Here I looked for the biaxial strain in the (001) plane that gives Zn4HgTeSe4 (Imm2) a density of 6.134 g/cm³, allowing a deviation of 0.010 g/cm³. All runs used PET-OMAD-S in UPET. Since the calculations can only be done at -2.4, -1.2, 0, +1.2 and +2.4 %, the question really comes down to which of these settings gets closest.

Starting at 0 %, the value is 6.098 g/cm³. The current result is too low, and stretching a crystal usually lowers its density. Putting those two together, the next setting to try was -1.2 %. It gave 6.154 g/cm³. Between -1.2 % and 0 % there is no setting left to try, and neither result is within the tolerance of the target. The target, 6.134 g/cm³, lies between them. The nearest result is that of -1.2 %, 6.154 g/cm³, and a linear interpolation puts the crossing at about -0.8 %.